This memo tracks a search over 14 films with (10-11) faces. Target ionisation energy: 5.16 eV, within 0.10 eV. Runs use r2SCAN in the unnamed code, one crystal at a time.

Earlier calculations give the mean nearest-neighbour distance of each candidate:

\begin{tabular}{lrrr}
\hline
candidate & crystal structure & film & mean nearest-neighbour distance (Å) \\
\hline
TiFeO3(10-11) & R-3 & 8.3 Å & 1.87 \\
MgZn2N2(10-11) & P-3m1 & 10.2 Å & 2.05 \\
Sc2O3(10-11) & P-3m1 & 10.3 Å & 1.98 \\
ZrGe2O6(10-11) & P-31m & 12.4 Å & 1.87 \\
ScInO3(10-11) & R-3 & 13.2 Å & 2.04 \\
TiZnO3(10-11) & R-3 & 8.4 Å & 1.86 \\
CaSnO3(10-11) & R-3 & 18.2 Å & 2.08 \\
Hf2CN4(10-11) & P-3m1 & 14.2 Å & 1.71 \\
Li2Nb2SeO5(10-11) & – & 9 Å, Se at the surface & 1.96 \\
CaMg2Sb2(10-11) & P-3m1 & 10.6 Å & 2.86 \\
MgGeO3(10-11) & R-3 & 16.4 Å & 1.87 \\
SrMg2As2(10-11) & P-3m1 & 10.1 Å & 2.74 \\
ZnGeO3(10-11) & R-3 & 16.5 Å & 1.86 \\
Zr2Ge4SO11(10-11) & – & 12 Å, S at the surface & 1.89 \\
\hline
\end{tabular}

Earlier results for films with (10-11) faces show that a larger mean nearest-neighbour distance mostly goes with a lower ionisation energy. This guides the choice.

First candidate: ZrGe2O6(10-11). Its ionisation energy is 7.38 eV.

The result is above target. We move to a larger mean nearest-neighbour distance and pick SrMg2As2(10-11) (2.74 Å). Result: 3.96 eV.

Too low. Next is a crystal with a smaller mean nearest-neighbour distance: CaSnO3(10-11), at 2.08 Å. It gives 5.22 eV.

The target was 5.16 eV. This crystal meets it, so the search stops.